Calculations with WC in GPAW are used to find the biaxial strain in the (111) plane at which the in-plane stress of LiF (rock salt) comes to 3.0 GPa, within 0.3 GPa. Only the settings -2, -1, +1 and +2 % are available for runs.

A first run is made at -1 %. It gives -1.8 GPa. Here the value is too low, and more stretching needs more tensile stress. This points to +1 % as the next setting, which yields 1.6 GPa. Following a straight line through the last two runs, the target lies near +1.8 %. The next run uses +2 %, the nearest setting, and gives 3.1 GPa. The result lies within the tolerance, and the search stops here.

The runs described so far are gathered below, listed in the order in which they were performed.

```json
[
  {"strain (%)": -1, "in-plane stress (GPa)": -1.8},
  {"strain (%)": 1, "in-plane stress (GPa)": 1.6},
  {"strain (%)": 2, "in-plane stress (GPa)": 3.1}
]
```